For LaYC2I2 (Cm), we search for the biaxial strain in the (001) plane that gives a mean nearest-neighbour distance of 2.3014 Å within 0.0008 Å. The runs use PBE+D3(BJ) in VASP. Calculations are available only at 0, +1.2, +2.4 and +3.6 %.

The first run, at +1.2 %, gives 2.3062 Å. The value so far is too high. Since stretching a crystal usually moves its atoms apart, the next run uses 0 %. It gives 2.3011 Å. This value is close enough to 2.3014 Å. The search is complete after two runs. An interpolation between the runs places exactly 2.3014 Å at about +0.07 %.